### A search among crystals that contain niobium for a chosen density

To find a crystal among 13 crystals that contain niobium with a density of 9.4 g/cm³, within 0.2 g/cm³, the candidates were calculated one by one with PBE, using VASP. Each candidate's mean atomic mass was available in advance and is shown in the table below.

| candidate | structure | mean atomic mass (u) |
|---|---|---|
| Nb2SbPS2 | Cm | 67 |
| Ti2Nb | P-3m1 | 63 |
| HfTa2Nb4N7 | C2/m | 72 |
| NbW3C4 | P4/mmm | 87 |
| La3NbO7 | Cmmm | 57 |
| Hf2Ti2NbN5 | R3m | 62 |
| TaNb2P3 | Immm | 77 |
| NbV | Cmmm | 72 |
| NbNi6Mo | P2_1/m | 68 |
| Nb2WMoO8 | Cmm2 | 49 |
| TiNbAl4CuRu | P-4m2 | 52 |
| Nb2W2C3N | Fmm2 | 75 |
| NbW2O8 | Cmmm | 54 |

In selecting candidates, I relied on the trend found earlier for crystals that contain niobium: those with a higher mean atomic mass mostly showed a higher density. First, TiNbAl4CuRu was calculated, with a result of 5.6 g/cm³. To bring the value up, the search moved to a higher mean atomic mass: NbNi6Mo, with 68 u, gave 9.3 g/cm³. It was thus the crystal the search had aimed at, and no further candidates were examined.